Our target is an effective electron mass of 0.28 mₑ, with a tolerance of 0.02 mₑ, somewhere among 13 crystals of four elements. We calculate the candidates one by one with PW91 in GPAW 26.7.0. The geometries used here come from an earlier relaxation with LDA.

The following table gives the band gap for each candidate, as obtained in earlier calculations.

| candidate | structure | band gap (eV) |
|---|---|---|
| Mg3Cd4HgTe8 | Pm | 0.970 |
| NaTaSO2 | P4/mmm | 1.254 |
| In2Au2Se3S | C2 | 0.822 |
| MgZn4CdO6 | R3 | 0.997 |
| Zn2Cd2Te3Se | R3m | 0.374 |
| GaB2PN2 | P3m1 | 0.656 |
| ZnCdHgTe3 | Imm2 | 0.414 |
| CaMgSi2O6 | C2/c | 5.534 |
| Zn4CdSnO6 | R3 | 1.609 |
| Li2In2Se3S | C2 | 1.857 |
| CaCdSi2O6 | C2/c | 3.825 |
| Sr2HfTiO6 | P4mm | 2.710 |
| SiGePb2O8 | Pm | 0.396 |

Among crystals of four elements, a larger band gap has mostly gone with a larger effective electron mass in earlier results, and the search uses this to choose the next candidate. The first candidate is Zn4CdSnO6, and its effective electron mass comes out as 1.34 mₑ. The result is above the target. We move to a crystal with a smaller band gap, Zn2Cd2Te3Se at 0.374 eV, and obtain 0.08 mₑ. Drawing a straight line through the last two results, we expect the target near a band gap of 0.570 eV. The closest remaining candidate is GaB2PN2 at 0.656 eV, which gives 0.41 mₑ. The target lies below this result, so the search continues with SiGePb2O8, which has a smaller band gap of 0.396 eV. It yields 0.28 mₑ. Since this matches 0.28 mₑ within the tolerance, the search ends with this crystal.